### Screening band gaps of crystals that contain sodium

The aim is a band gap of 2.3 eV, within 0.2 eV, among 13 crystals that contain sodium. Each candidate gets its own LDA calculation in Elk. Structures were relaxed beforehand with PBEsol.

For guidance, the table gives the known mean atomic mass of every candidate.

```
candidate,mean atomic mass (u)
NaScO2 (R-3m),25.0
Na3CaYTe4 (P-43m),78.7
Na2LiCuSe2 (P-6m2),45.7
Na6BrClO2 (Fm-3m),28.5
NaSbTe2 (P3m1),100.0
Na2AlIn (F-43m),46.9
Na2InSn (F-43m),69.9
Na2HCl (R-3m),20.6
NaHfCuN2 (P-4m2),58.6
NaF (rock salt),21.0
NaNbS2 (P6_3/mmc),45.0
NaSbTe2 (R-3m),100.0
Na3ClO (Pm-3m),24.1
```

Previous data on crystals that contain sodium link a higher mean atomic mass to a smaller band gap in most cases, and that steers which candidate comes next.

First candidate: NaF, with a band gap of 6.0 eV. With the value too high, Na3CaYTe4 comes next for its higher mean atomic mass of 78.7 u, and it gives 2.2 eV. That matches the target within tolerance, and the search ends with this crystal.